At what pressure does the lattice parameter a of Si2Ge (Cm) reach 14.788 Å, within 0.010 Å? To be settled by GFN1-xTB calculations in tblite. The available settings are 0, 2, 4 and 6 GPa. No runs are possible between or beyond them.

The first calculation, at 4 GPa, comes out at 14.691 Å. 0 GPa next, because the value is too low and pressure usually shortens the lattice parameters. Result: 14.902 Å. From a linear estimate the target lies at about 2.2 GPa. The run at 2 GPa, as near as is available, gives 14.790 Å. This is close enough to 14.788 Å, so the search ends here, after three runs.